Search among crystals with the cubic perovskite structure for a target elastic constant C12

Search over 8 crystals with the cubic perovskite structure for an elastic constant C12 of 91.8 GPa, within 4.0 GPa. Method: revTPSS. Program: VASP. One candidate per run.

Known volume per atom, taken from earlier calculations, per candidate:

| candidate | volume per atom (Å³) |
|---|---|
| BaTiO3 | 12.95 |
| CaTiO3 | 11.66 |
| PbTiO3 | 12.32 |
| CsCaBr3 | 37.68 |
| HfPbO3 | 14.06 |
| CsPbBr3 | 42.23 |
| SrTiO3 | 12.14 |
| PbZrO3 | 14.47 |

For crystals with the cubic perovskite structure, earlier results indicate that the elastic constant C12 is mostly lower where the volume per atom is larger. The search uses this to decide which candidate to try. CsPbBr3 is calculated first. It gives 6.1 GPa. The result is below the target. PbZrO3 has a smaller volume per atom (14.47 Å³) and is tried next. It gives 86.7 GPa. Linear estimate: a volume per atom of about 12.71 Å³. Nearest remaining candidate: BaTiO3, with 12.95 Å³. Result: 104.1 GPa. The result is above the target. HfPbO3 has a larger volume per atom (14.06 Å³) and is tried next. It gives 90.7 GPa. This is the crystal searched for. The search ends.